### The pressure required for a given density of CdAu2Pt2Ge (P-6m2)

Calculations with PBE in Quantum ESPRESSO are used to find the pressure at which the density of CdAu2Pt2Ge (P-6m2) comes to 15.9 g/cm³, allowing a deviation of 0.1 g/cm³. Only the settings 0, 1.5, 3 and 4.5 GPa are accessible to calculation.

The initial run is made at 0 GPa. It gives 15.4 g/cm³. The next run uses 3 GPa and gives 15.7 g/cm³. This setting was chosen because the value so far was too low, and pressure raises the density. A linear estimate from the last two results places the target near 5.0 GPa. The run is therefore made at 4.5 GPa, the closest setting available, and yields 15.9 g/cm³. This value lies within the tolerance, so no further runs are needed.